This section determines the pressure at which Zn4TeSe3 (P-43m) attains a density of 5.182 g/cm³, with a tolerance of 0.030 g/cm³. All runs use PBE in Quantum ESPRESSO. The settings open to calculation are 0, 2, 4 and 8 GPa.

Starting at 2 GPa, we obtain 5.378 g/cm³. The current value is too high. Since pressure raises the density, the setting should move accordingly. The next run uses 0 GPa. Its value is 5.194 g/cm³. The result of 5.194 g/cm³ at 0 GPa meets the target. In total, two runs were needed.